**Finding the pressure that gives LuYAl2O6 (I-42m) a chosen density**

For LuYAl2O6 (I-42m), the density should reach 7.381 g/cm³, within 0.030 g/cm³. The pressure needed is found with PBE in VASP. Calculations are available only at 0, 5, 10, 15 and 20 GPa.

The first run, at 15 GPa, gives 7.249 g/cm³. So far the result is too low, and pressure raises the density. The search therefore continues with 20 GPa, giving 7.384 g/cm³. The search therefore ends, since the result is within the tolerance.